Using strain along [100] under uniaxial stress to steer HfTa2C3 (I4/mmm) toward a chosen volume per atom

We look for the strain along [100] under uniaxial stress that brings the volume per atom of HfTa2C3 (I4/mmm) to 11.553 Å³, within 0.007 Å³, calculating each setting with PBE in the unnamed plane-wave code. We can only run the calculations at -0.8, 0, +0.8 and +1.6 %.

First setting: 0 %. Result: 11.602 Å³.

Our value is too high, and stretching a crystal usually gives it more volume. The search therefore moves to -0.8 %, where we get 11.553 Å³. This meets the target of 11.553 Å³ within the tolerance. The search is complete.